# Target volume per atom among crystals with the cubic perovskite structure

It is to be determined which of 13 crystals with the cubic perovskite structure reaches a volume per atom of 23.3 Å³, with a tolerance of 1.0 Å³. The calculations are run one candidate at a time in SevenNet, with SevenNet-l3i5.

The table below gives the known mean atomic mass of every candidate.

| candidate | mean atomic mass (u) |
|---|---|
| LaTiO3 | 46.95 |
| BaTaO3 | 73.26 |
| LiPbBr3 | 90.77 |
| TlNiF3 | 64.01 |
| CsPbF3 | 79.42 |
| LaAgO3 | 58.96 |
| SrSiO3 | 32.74 |
| TlSnF3 | 76.02 |
| BaBiO3 | 78.86 |
| CsSnI3 | 126.46 |
| CsPbCl3 | 89.29 |
| LaAlS3 | 52.41 |
| KMgH3 | 13.29 |

The candidates were chosen with the help of a trend seen in earlier results for crystals with the cubic perovskite structure: where the mean atomic mass is higher, the volume per atom is mostly larger as well.

1. TlNiF3 is calculated first, and its volume per atom comes out as 14.3 Å³.
2. Too low a value is found, so the search moves to a higher mean atomic mass. For CsPbF3, with 79.42 u, 23.5 Å³ is obtained.

This crystal matches the target of 23.3 Å³ within the tolerance and is taken as the result of the search.